For Ni2SbAs (P-6m2), the volume per atom depends on the pressure. Using MACE-MPA-0 in MACE, we search for the pressure that gives 16.041 Å³, within 0.050 Å³. Consider only 0, 2, 4 and 8 GPa, since runs at any other setting are not possible here.

At 0 GPa, the calculation yields 16.159 Å³. The current result is too high. It is known that pressure lowers the volume per atom. The search therefore moves to 4 GPa, which gives 15.657 Å³.

The target lies between the results at 0 GPa and 4 GPa. The next run is therefore at 2 GPa, between them. It gives 15.896 Å³. The search ends without a setting that meets the target 16.041 Å³. The results for the neighbouring settings 0 GPa and 2 GPa bracket it, yet both lie outside the tolerance. Setting 0 GPa comes closest, with 16.159 Å³. By linear interpolation, the target would be reached at about 0.9 GPa.